Using UPET 0.3.1 with PET-MAD-S 1.6+D3(BJ), candidates from 11 crystals that contain bismuth are calculated one by one until the volume per atom matches 24.3 Å³ within 0.5 Å³.

Each candidate's mean atomic mass is given below. It does not need to be calculated:

| candidate | mean atomic mass (u) |
|---|---|
| ZnBi2Se4 (R-3m) | 114.2 |
| Li3Bi (Fm-3m) | 57.4 |
| BiSI (Pnma) | 122.6 |
| Bi2Sb2Te3Se3 (Pm) | 128.1 |
| BiSb3Te2Se4 (Cm) | 114.5 |
| BiSbN2F2 (C2/c) | 66.1 |
| BiSb (R3m) | 165.4 |
| Bi2BrClO2 (P4mm) | 94.2 |
| Bi2Se2S (R-3m) | 121.6 |
| Bi2Se3 (R-3m) | 131.0 |
| AgBiAsCl (R3m) | 106.8 |

To pick the next candidate, we use a trend seen in earlier results for crystals that contain bismuth: a higher mean atomic mass mostly comes with a larger volume per atom.

Starting with Li3Bi, the result is 18.0 Å³.

Too low. A higher mean atomic mass is needed, so Bi2BrClO2 (94.2 u) is next, giving 19.7 Å³.

With the value below the target, ZnBi2Se4 is chosen for its higher mean atomic mass of 114.2 u. It yields 25.5 Å³.

Taking a straight line through the last two points, the target falls at a mean atomic mass of about 110.1 u. Nearest among the rest is AgBiAsCl at 106.8 u, giving 24.6 Å³.

Since the result lies within the tolerance, the search is over and this crystal is the one sought.